**Tuning the volume per atom of Na2Se (antifluorite) through the biaxial strain in the (110) plane**

This search concerns Na2Se (antifluorite). We want its volume per atom to come to 27.14 Å³, within 0.07 Å³, by choosing the biaxial strain in the (110) plane. Each setting is calculated with PET-OMat-S in UPET. Only a fixed set of settings is available. These are -2, -1, 0, +1 and +2 %.

The first run is at 0 %. It gives 26.84 Å³. Our value is too low. It is known that stretching a crystal usually gives it more volume. This points to +2 % as the next setting. With +2 %, the value is 27.52 Å³. Draw a straight line through the last two results. It meets the target near +0.9 %. The closest setting we can use is +1 %, which gives 27.17 Å³. The tolerance is met. The search took three runs in total.